I look for a mean nearest-neighbour distance of 2.213 Å, within 0.040 Å, among 9 crystals that contain potassium. The calculations are done with PBE in the unnamed code, one crystal at a time. The table below lists the mean atomic mass of each candidate, which is already known.

```
candidate    structure  mean atomic mass (u)
RbKDy2S4          C2/m                 72.23
Rb3KNiHgO4        Amm2                 61.88
KNbO3             P4mm                 36.00
KNaSn7            P3m1                 99.23
Cs7K5In2As6         Pm                 90.25
KTi2BiO6         Fm-3m                 43.98
K2TaNbO6          Imm2                 44.80
KLaNb2O6        P4/mmm                 45.98
KTi2BiO6        P4/mmm                 43.98
```

For crystals that contain potassium, I know from earlier results that the mean nearest-neighbour distance mostly rises with the mean atomic mass. Where I need a larger mean nearest-neighbour distance, I pick a candidate whose mean atomic mass is higher.

The first candidate is Cs7K5In2As6. It gives 3.168 Å. The result is too high. The next candidate should have a lower mean atomic mass, so I take K2TaNbO6, with 44.80 u, and obtain 2.098 Å. A linear estimate from the last two runs gives a mean atomic mass of about 49.68 u. The closest candidate still available is KLaNb2O6, at 45.98 u, and it comes out at 2.183 Å. That meets the target 2.213 Å within the tolerance, so the search ends with this crystal.